# The maximum zone-centre phonon frequency without LO shift of HfC (rock salt) as a function of pressure

Goal: a maximum zone-centre phonon frequency without LO shift of 505.31 cm⁻¹ for HfC (rock salt), within 3.00 cm⁻¹, by choice of pressure. The runs are done with PBEsol in the unnamed plane-wave code. The choice of settings is limited to 0, 4, 8 and 16 GPa.

At 0 GPa, the first calculation yields 450.76 cm⁻¹.

The first result, taken at an end of the range, was too low. This leaves only one direction open. Running with 8 GPa gives 478.38 cm⁻¹.

From the last two runs, a linear estimate gives roughly 15.8 GPa. The nearest setting is 16 GPa, with a result of 503.37 cm⁻¹.

The value is close enough to the target, so the search ends after three runs.